Using PBE in Quantum ESPRESSO, I searched for the pressure that brings the volume per atom of Ti4O5 (I4/m) to 9.92 Å³, within 0.03 Å³. Runs can be done at 0, 3, 6 and 12 GPa and at no other setting.

The search began at 0 GPa, with a result of 10.21 Å³.
The current value is too high. Pressure lowers the volume per atom, so I chose 3 GPa as the next setting. It gave 10.07 Å³.
A straight line through the last two runs reaches the target at about 6.2 GPa. The nearest setting available is 6 GPa, and it gave 9.93 Å³.
Since this lies within the tolerance, no further runs were needed. The search took three runs in total.

For reference, here are all of these runs in the order they were carried out.

| pressure (GPa) | volume per atom (Å³) |
|---|---|
| 0 | 10.21 |
| 3 | 10.07 |
| 6 | 9.93 |